**Crystals that contain indium: selection by longitudinal speed of sound**

The aim is to find which of 11 crystals that contain indium has a longitudinal speed of sound of 4.027 km/s, within 0.100 km/s. The longitudinal speed of sound is calculated with SevenNet-l3i5+D3(BJ) in SevenNet, one candidate at a time.

Values of the volume per atom for the candidates are known from earlier calculations and are collected below.

| candidate | structure | volume per atom (Å³) |
|---|---|---|
| AlGaIn2Sb4 | Cm | 31.7 |
| Ga3InN4 | P-43m | 12.5 |
| AlIn2P3 | P3m1 | 23.6 |
| Na2InH4IO4 | P4/nmm | 14.2 |
| AlGa2InSb4 | Cm | 29.9 |
| YSc2In2N5 | C2/m | 12.5 |
| ScInN2 | C2/m | 12.0 |
| ScAl2InO6 | P-3m1 | 10.7 |
| GaIn4BN6 | P3 | 13.0 |
| ScGa2InO6 | R3 | 11.0 |
| ScGaIn2O6 | R3 | 11.9 |

For crystals that contain indium, earlier results show a general trend: where the volume per atom is larger, the longitudinal speed of sound is mostly lower. This trend guides the choice.

The first calculation is made for YSc2In2N5 and yields 6.991 km/s. This is too high, so the next candidate should have a larger volume per atom: AlGa2InSb4, with 29.9 Å³. It gives 3.481 km/s. The value falls short of the target. The next choice is AlIn2P3, which has a smaller volume per atom of 23.6 Å³, and the calculation gives 5.121 km/s. The search ended without a match. Judging from the results so far and the rule that guided the search, the sought crystal should have a volume per atom between 23.6 Å³ and 29.9 Å³, but none of the untried candidates falls in that range. The closest result, 3.481 km/s, belonged to AlGa2InSb4.